Screening crystals that contain sodium for a target volume per atom

Target: a volume per atom of 21.83 Å³, within 0.60 Å³, among 13 crystals that contain sodium. Candidates are calculated sequentially with PBEsol in VASP.

Below, the candidates are listed together with their mean atomic mass, which is known beforehand.

```
candidate	mean atomic mass (u)
NaPO2 (Imm2)	21
Na3AsS3 (R3c)	34
NaLiSb2Se4 (Cm)	74
Na2HfMoO6 (R3)	42
NaSbTe2 (P4/mmm)	100
Cs2NaScF6 (Fm-3m)	45
NaLiS (P6_3/mmc)	21
NaYSe2 (R-3m)	67
Ba2Na3LaO6 (P4/mmm)	48
Na3Li2F5 (I4/mmm)	18
Na2HgSiO4 (C222_1)	42
NaAgCl2 (R3m)	50
NaAlSiO4 (P6_3)	20
```

In earlier results for crystals that contain sodium, crystals whose mean atomic mass is higher mostly have a volume per atom that is larger as well. This trend steers the search.

The first candidate is Na3Li2F5, with a calculated volume per atom of 10.88 Å³.

The result lies below the target. We therefore move to a higher mean atomic mass and try NaLiSb2Se4 (74 u), which gives 24.30 Å³.

From the last two results, a linear estimate places the target at about 64 u in mean atomic mass. Among those left, NaYSe2 is nearest, with 67 u, and returns 24.92 Å³.

The result for NaYSe2 moved away from the target, contrary to the rule of thumb, so the mean atomic mass does not determine the outcome on its own. The search continues. As the value exceeds the target, a crystal with a lower mean atomic mass is chosen next. This is NaAgCl2, at 50 u, and the result is 27.12 Å³.

Unexpectedly, NaAgCl2 moves the result away from the target, indicating that more than the mean atomic mass is at work. Further candidates are therefore calculated. Since the value is too high, Na3AsS3 is tried next because of its lower mean atomic mass of 34 u. Its result is 21.61 Å³.

The value is close enough to 21.83 Å³, so this is the crystal required.